At which share of Si replaced by Ge does the lattice parameter b of PdPtSi2 (P2_1/m) reach 3.515 Å, within 0.001 Å? Calculations with MACE-MPA-0 in MACE answer this. The choice is limited to 0, 6.25, 12.5 and 25 %, since these are the only settings at which runs can be made.

The first run, at 0 %, gives 3.506 Å. The first run used a setting at one end of the available range, and its result was too low. Only settings on one side of it remain, so the next run uses 6.25 %, which gives 3.515 Å. This is close enough to the target to fall within the tolerance, and the search finishes with two runs.